# Tuning the in-plane stress of SiGe2SnO8 (Pm) by biaxial strain in the (001) plane

Using GPAW with PBEsol, we searched for the biaxial strain in the (001) plane that brought the in-plane stress of SiGe2SnO8 (Pm) to 3.54 GPa, within a tolerance of 0.40 GPa. Only the settings -1, -0.5, +0.5 and +1 % were available for the calculations.

At +0.5 %, the initial run resulted in 1.80 GPa.

The next step followed from the fact that more stretching needs more tensile stress. Given that the value so far was too low, +1 % was evaluated and produced 3.60 GPa. The result was accordingly accepted as matching the target of 3.54 GPa, and the search was stopped.